At which pressure does FeSi (P2_13) reach a volume per atom of 10.22 Å³, within 0.02 Å³? We settle this with r2SCAN calculations done in VASP 6.6.1. The setup allows runs at 0, 4, 8 and 12 GPa only, and nothing in between.

At 0 GPa, the starting point, the result is 10.68 Å³. Our current value was too high. Physics helps here: pressure lowers the volume per atom. That fixes the side of the next setting, 8 GPa, and the run there gave 10.36 Å³. A linear estimate from the two most recent runs gives about 11.5 GPa. The nearest available setting is 12 GPa, which yields 10.22 Å³. This lies close enough to the target value of 10.22 Å³, so no further runs are needed.